# Selection among crystals of space group P2 by effective hole mass

The task is to find which of 12 crystals of space group P2 has an effective hole mass of 2.5 mₑ, within 0.1 mₑ. The effective hole mass is calculated for one candidate at a time with PBE in GPAW.

The table below lists the band gap of each candidate, taken from earlier calculations.

| candidate | band gap (eV) |
|---|---|
| ZrHf2SiO8 | 3.644 |
| SiGePbO6 | 1.526 |
| LaLuTa2O8 | 4.019 |
| SiSnSe4 | 0.961 |
| TiSiS4 | 0.982 |
| TiSiSe4 | 0.527 |
| TaCu2AgTe2S2 | 1.321 |
| SiSnCO6 | 2.523 |
| HfSiGeSe6 | 0.691 |
| LuYTa2O8 | 4.111 |
| CaHfTa2O8 | 4.068 |
| CdHgTeS | 0.441 |

Within crystals of space group P2, earlier results associate a larger band gap mostly with a larger effective hole mass, which guides the choice.

1. TaCu2AgTe2S2 is calculated first. Its effective hole mass is 0.6 mₑ.
2. The result is too low. The next candidate therefore has a larger band gap: LaLuTa2O8, at 4.019 eV, which gives 4.2 mₑ.
3. A linear estimate from the last two results puts the target near a band gap of 2.745 eV. The nearest remaining candidate is SiSnCO6 (2.523 eV), which yields 2.5 mₑ.

The value is within the tolerance of the target, so this is the crystal that was looked for, and three runs were needed.